Which biaxial strain in the (11-20) plane brings the band gap of ZnO (wurtzite) to 0.660 eV, within 0.006 eV? Calculations with PBE, done in VASP, settle this. The available settings are -1, 0, +1 and +2 %. No other setting can be run.

The first run, at 0 %, gives 0.717 eV. Too high. With one run, the way to go is unclear. The second run, at +2 %, gives 0.606 eV. The last two runs define a straight line. It meets the target near +1.0 %. The closest setting is +1 %, which gives 0.663 eV. This matches 0.660 eV within the tolerance. The search stops after three runs.